Which of 15 crystals that contain aluminium has an effective hole mass of 0.46 mₑ within 0.07 mₑ? The effective hole mass is calculated with PBE in VASP 6.6.1, one candidate at a time.

The band gap of each candidate, known from earlier calculations, is listed below.

```
candidate                  band gap (eV)
AlIn5WO12 (P1)                      2.07
Al2CdGeO6 (R3)                      2.51
Al3GaIn2N6 (P31c)                   1.42
ScAlO3 (cubic perovskite)           1.43
BaZrAl2O6 (I-42m)                   3.01
Al5InAs3P3 (Cm)                     1.19
Al4SbAs3 (Cm)                       0.96
Al2Ga3InP6 (P3m1)                   1.12
Al4Ga4As3P5 (Cm)                    1.31
AlGa3P4 (Cm)                        1.40
AlGa4P5 (Imm2)                      1.63
Al2B3P5 (C2)                        1.03
Al5GaAs4P2 (Cm)                     1.43
Al3In2Sb4As (Imm2)                  0.32
CsAlH4 (I-4m2)                      4.52
```

Previous results for crystals that contain aluminium link a larger band gap mostly to a larger effective hole mass, and the choice is based on this.

First, Al2B3P5 is calculated, giving 0.32 mₑ.

The value falls short of the target, so Al5InAs3P3, with a larger band gap of 1.19 eV, comes next and gives 0.26 mₑ.

Against the rule of thumb, Al5InAs3P3 moved the result away from the target. The band gap is evidently not the only factor, and the search goes on. A larger band gap should raise the result, so Al3GaIn2N6 (1.42 eV) is calculated next, giving 0.48 mₑ.

This crystal matches the target of 0.46 mₑ within tolerance and is the one sought, found after three runs.